This search looks for the biaxial strain in the (010) plane that brings the volume per atom of In4AsN3 (Amm2) to 18.78 Å³, within 0.04 Å³, using PBE in VASP 6.6.1. Runs are possible only at -2, -1, 0, +1 and +2 %.

First run at 0 % gives 19.08 Å³.

Stretching a crystal usually gives it more volume. With the current value too high, that points to -2 %, which gives 18.65 Å³.

The last two runs give a linear estimate of about -1.4 %. Nearest available: -1 %, with 18.86 Å³.

The target of 18.78 Å³ is bracketed by -2 % and -1 %, adjacent settings whose results both fall outside the tolerance. The nearer one is -1 % (18.86 Å³). By straight-line interpolation the target would be reached at about -1.4 %.